Among 13 crystals of three elements, one with a minimum direct gap of 4.03 eV within 0.20 eV is sought. Each candidate is calculated separately using rSCAN in VASP 6.6.1. All structures used here had previously been relaxed with PBE. The following table gives the known mean atomic mass of every candidate.

| candidate | mean atomic mass (u) |
|---|---|
| ZrTiS4 (P-4m2) | 44.56 |
| AlAgO2 (R-3m) | 41.71 |
| MgCd4O5 (R3m) | 55.39 |
| CaSO4 (Pmn2_1) | 22.69 |
| LiBO2 (I-42d) | 12.44 |
| YAlO3 (R-3c) | 32.78 |
| MgPbSe2 (P3m1) | 97.36 |
| CdPbTe2 (Pmn2_1) | 143.70 |
| NaScO2 (I4_1/amd) | 24.99 |
| AlCuO2 (R-3m) | 30.63 |
| In2AsP (R3m) | 83.88 |
| AlTlH4 (I-4m2) | 39.23 |
| ZnCdSe2 (Pmc2_1) | 83.93 |

For crystals of three elements, earlier results indicate that the minimum direct gap is mostly smaller when the mean atomic mass is higher. This rule guided the next choice.

For the first candidate, CaSO4, the result is 6.50 eV. The value exceeds the target. Next is ZrTiS4, whose mean atomic mass is higher, at 44.56 u. The result is 0.58 eV. A straight line through the last two results puts the target at a mean atomic mass of about 31.81 u. Of the crystals left, YAlO3 comes nearest, at 32.78 u, and gives 5.68 eV. A straight line through the last two results puts the target at a mean atomic mass of about 36.59 u. Of the candidates left, AlTlH4 comes nearest, with 39.23 u, and it gives 3.90 eV. This is the crystal being searched for, and the search ends after four runs.